### Searching over thickness of a film with (100) faces for a target electron affinity in Rb2CdCl4 (I4/mmm)

Here we search for one setting. What thickness of a film with (100) faces brings the electron affinity of Rb2CdCl4 (I4/mmm) to 2.481 eV? We accept any result within 0.010 eV. The runs use VASP 6.6.1 with r2SCAN. The crystal structures were relaxed beforehand, with PBEsol. Our choice is limited to 5.2, 7.8, 10.4 and 13 Å. Any other setting is outside what we can compute.

First try: 10.4 Å. This gives 2.582 eV. Too high. We need a second point to see which way the value moves. At 7.8 Å it is 2.485 eV. The result lies within the tolerance. The search is over after two runs.